The question is which of 13 crystals of space group P3m1 has a density of 5.6 g/cm³, within 0.1 g/cm³. The density is calculated with PBE+D3(BJ) in VASP, one candidate at a time. The candidates are listed below together with their known mean atomic mass.

| candidate | mean atomic mass (u) |
|---|---|
| NbVW2S8 | 64.0 |
| HfW3Te2Se6 | 121.6 |
| Mo4TeSe5S2 | 80.9 |
| SnTeSeO8 | 41.2 |
| Mo4TeSeS6 | 65.2 |
| ZrReTeS3 | 83.5 |
| Cd2AsBr | 94.9 |
| VRe3Se3S5 | 83.9 |
| Re2Mo2SeS7 | 72.3 |
| Bi4P2Te5Se | 134.6 |
| In4TeSe2S | 97.1 |
| Nb2Mo2Te3Se5 | 96.3 |
| Ga8Te4SeS3 | 77.7 |

The choice is guided by earlier results for crystals of space group P3m1, in which the mean atomic mass and the density mostly rise together. The first candidate is VRe3Se3S5, with a calculated density of 8.0 g/cm³. That is too high, so a crystal with a lower mean atomic mass is chosen next: NbVW2S8, whose mean atomic mass is 64.0 u. It gives 6.1 g/cm³. The value is too high, which points to a lower mean atomic mass. The next choice, SnTeSeO8 at 41.2 u, yields 4.3 g/cm³. After three runs, the closest result remains that of NbVW2S8, at 6.1 g/cm³. The search rule and the values obtained so far indicate that the wanted crystal has a mean atomic mass between 41.2 u and 64.0 u, and as no untried candidate lies in that range, the search ends without a match.